### Target formation energy for GeSnSe4 (single layer): search over share of Se replaced by Te

Goal: a formation energy of −0.07 eV/atom for GeSnSe4 (single layer), within 0.01 eV/atom, by varying the share of Se replaced by Te. All runs use PBE in SIESTA 5.4.2. The available settings are 0, 25, 50, 75 and 100 %. Runs at other settings are not possible.

The search starts at 0 % with a result of −0.24 eV/atom. The value from the first run, made at an end of the range, is too low. The settings left all lie on one side. The next run uses 25 % and yields −0.16 eV/atom. A straight line through the last two runs reaches the target at about 53 %. The nearest available setting, 50 %, gives −0.07 eV/atom. This meets the target −0.07 eV/atom within the tolerance. The search ends here, after three runs.

The following table gives every run in order of execution.

| share replaced (%) | formation energy (eV/atom) |
|---|---|
| 0 | −0.24 |
| 25 | −0.16 |
| 50 | −0.07 |